Take Ge3C (C2/m). Which biaxial strain in the (010) plane gives it a strain normal to the plane of −0.35 %, to within 0.09 %? We'll find out by running PBE in the unnamed plane-wave code. We can't pick any setting we like. We can run at -2, -1, +1 and +2 %, and only there.

We start at −2 %. That gives 1.06 %.

Right now we are too high. Here is the physics: a crystal that is stretched in a plane usually gets thinner across it. That points to +1 %. The result is −0.40 %.

That is close enough to −0.35 %. The search is done after two runs.

Between the runs, an interpolation puts exactly −0.35 % near +0.90 %.